# A screen of crystals that contain nickel by maximum lasting d-shell moment

This page records a search among 12 crystals that contain nickel for a maximum lasting d-shell moment of 0.847 μB (tolerance 0.070 μB). Each candidate was calculated individually with PBEsol+DMFT as implemented in w2dynamics. Before these calculations, all structures were relaxed with r2SCAN. The calculations assume a paramagnet at 600 K. For each candidate, the maximum instantaneous d-shell moment has already been calculated. These values are collected below.

\begin{tabular}{lrr}
\hline
candidate & structure & max. instantaneous moment of a d shell (μB) \\
\hline
Al2CoNi5 & I4/mmm & 1.55 \\
Mg4NiO5 & C2/m & 1.91 \\
NiAu5Sn6 & R-3 & 0.94 \\
Ni2Rh7 & P-31m & 1.31 \\
Ba6Ni5S15 & R32 & 1.08 \\
In6Ni & P4/mmm & 0.94 \\
Al3CoNiRu & P3m1 & 1.34 \\
FeNi3 & I4/mmm & 2.74 \\
Ni3Ru & Cu3Au type & 1.59 \\
NbVNi4 & Pmmn & 1.92 \\
Ba2NiF6 & I4/mmm & 1.95 \\
ZrNi4Cu & F-43m & 1.01 \\
\hline
\end{tabular}

For crystals that contain nickel, earlier results indicate that the maximum lasting d-shell moment is mostly larger where the maximum instantaneous d-shell moment is larger. The choice of candidates follows this tendency.

A first calculation on ZrNi4Cu yields 0.100 μB. The next candidate is Al2CoNi5, selected for its larger maximum instantaneous d-shell moment of 1.55 μB, since the previous value was too low. Its result is 0.876 μB. Since the value is within the tolerance, this crystal is identified as the one sought, and no further candidates need to be examined.